Finding the strain along [110] under uniaxial stress that gives SiO2 (P4_12_12) a set effective hole mass

The effective hole mass of SiO2 (P4_12_12) depends on the strain along [110] under uniaxial stress. We look for the setting that gives 1.703 mₑ, within 0.006 mₑ. Each run uses PBEsol in VASP. Our data set gives results at -1, 0, +1 and +2 % only.

We begin with 0 %. This gives 1.775 mₑ.

Too high. To find the direction we need a second point. At +1 % the result is 1.721 mₑ.

One step more in the same direction: +2 %. The result is 1.691 mₑ.

Two neighbouring settings, +1 % and +2 %, enclose the target of 1.703 mₑ. Still, both results miss the tolerance, and no setting lies between them. We take +2 % as the closest, at 1.691 mₑ. The straight-line estimate for the target is about +1.6 %.

The table lists every run above in the order it was made.

| strain (%) | hole mass (mₑ) |
|---|---|
| 0 | 1.775 |
| 1 | 1.721 |
| 2 | 1.691 |